For Bi4AsTe4Br (C2/m), the share of Te replaced by Se is sought at which the volume per atom equals 29.45 Å³ within a tolerance of 0.20 Å³. The calculations use PBEsol+D3(BJ) in SIESTA. At settings other than 0, 25, 50, 75 and 100 %, no runs could be done.

The search begins at 75 %, where the result is 28.54 Å³. Being too low, the result calls for a change of setting whose direction is not yet known. The run at 100 % gives 27.63 Å³. A straight line fitted through the two latest points meets the target near 50 %. The closest setting available, 50 %, yields 29.38 Å³. The result therefore agrees with the target of 29.45 Å³ within the tolerance, and no further run is needed.

The runs are summarized below in the order in which they were performed.

```
share replaced (%)  volume per atom (Å³)
75                                 28.54
100                                27.63
50                                 29.38
```